# Adjusting biaxial strain in the (0001) plane to reach a target volume per atom in GaSb (wurtzite)

At which biaxial strain in the (0001) plane does GaSb (wurtzite) have a volume per atom of 28.73 Å³, to within 0.05 Å³? Calculations with PBEsol in VASP are used to answer this. For now, the runs are limited to the settings -1, -0.5, 0, +0.5 and +1 %.

Starting at 0 %, the calculation gives 28.51 Å³. At present the value is too low. Physics tells us that stretching a crystal usually gives it more volume, so +1 % comes next. Its result is 28.97 Å³.

A straight line through the last two runs reaches the target at about +0.48 %. The nearest available setting is +0.5 %, which gives 28.76 Å³. With 28.76 Å³ at +0.5 %, the target of 28.73 Å³ is met after three runs.